## Finding the right pressure for a chosen lattice parameter a in MgAlGaSe4 (I-4)

We look for the pressure that gives MgAlGaSe4 (I-4) a lattice parameter a of 5.7092 Å, within 0.0100 Å. Each run is an r2SCAN calculation in the unnamed code. Runs were possible at a fixed set of settings only. These were 0, 1, 2 and 4 GPa.

We start at 2 GPa. The result is 5.6632 Å. It is known that pressure usually shortens the lattice parameters. With the value too low, the search turns to 0 GPa. The result there is 5.7698 Å. A straight line through the last two runs hits the target at about 1.1 GPa. The nearest available setting is 1 GPa. It gives 5.7140 Å. The value is within the tolerance. No further runs are needed.